Which of these 12 crystals that contain sulfur has a bulk modulus of 56.9 GPa, within 1.0 GPa? We calculate the bulk modulus for one candidate at a time, using rVV10 in the unnamed plane-wave code.

The table below lists the volume per atom for each candidate, taken from earlier calculations.

```
candidate	volume per atom (Å³)
Sn2Te3S (Fmm2)	34.8
Re4Te5S3 (P3m1)	22.6
Ge4TeSe2S (Pm)	25.8
Ti2TeSe2S (P3m1)	23.6
Sn4SeS7 (P3m1)	24.0
In2SiS3 (P-1)	26.2
Bi2Se2S (R-3m)	28.8
Pt3SnS8 (P-3m1)	20.2
VSbS4 (P-6m2)	20.9
V2Pd3S8 (P-3m1)	23.0
ZrNb3S8 (P-3m1)	20.6
TaMoS4 (P-6m2)	19.3
```

Earlier results for crystals that contain sulfur show that those with a larger volume per atom mostly have a lower bulk modulus. We use this to guide our choice.

First we calculate ZrNb3S8 and get a bulk modulus of 46.1 GPa. We are below the target, which points to a smaller volume per atom. The next candidate is TaMoS4, with a volume per atom of 19.3 Å³, and it gives 56.4 GPa. So this is the crystal we were looking for, and the search stops here after two runs.